The aim is to find the thickness of a film with (10-11) faces at which NaNbO3 (R-3) has a mean nearest-neighbour distance of 1.977 Å, within 0.002 Å. Method: MACE-MPA-0 in MACE 0.3.16. Calculations can be done at 4.4, 8.9, 13.3 and 17.7 Å and at no other setting.

First run: 17.7 Å, result 1.995 Å. Starting at the extreme setting left a value that is too high. Every remaining setting lies on one side. The next run uses 8.9 Å and gives 1.977 Å. The result lies within the tolerance, so no further run is needed.